Screening of crystals of space group P4/mmm that contain gold by elastic constant C33

Which of 9 crystals of space group P4/mmm that contain gold has an elastic constant C33 of 159 GPa, within 6 GPa? The elastic constant C33 is calculated for one candidate at a time, with PBE in VASP.

Earlier calculations provide the formation energy of every candidate. The values are shown below.

```
candidate  formation energy (eV/atom)
CsRbAu2                       −0.3028
La2ZnAu                       −0.5577
NiAu                           0.0917
NiAu2Pd                        0.0048
CuAu                          −0.0583
CsKAu2                        −0.3023
LaAu3                         −0.5144
CsNaAu2                       −0.2510
AgAuO                          0.2136
```

The choice was guided by earlier results for crystals of space group P4/mmm that contain gold, in which the elastic constant C33 is mostly higher where the formation energy is higher.

The first candidate is AgAuO, and its elastic constant C33 comes out as 190 GPa. With the result too high, NiAu is taken next, as its formation energy of 0.0917 eV/atom is lower. It gives 161 GPa. The target 159 GPa is thereby met, so this crystal was taken as the one looked for.